### Finding the biaxial strain in its plane that gives Bi2S3 (single layer) a chosen ionisation energy

Using r2SCAN in GPAW 26.7.0, I searched for the biaxial strain in its plane at which Bi2S3 (single layer) has an ionisation energy of 6.64 eV, with a tolerance of 0.01 eV. The calculations were limited to the settings -2, -1, 0, +1 and +2 %. Any answer therefore refers to one of these values rather than to a point in between.

The first run, at −1 %, gives 6.60 eV. As the value is too low and the right direction is not yet known, the next run was at 0 %. It gives 6.64 eV. As this falls within the tolerance, no further runs were needed.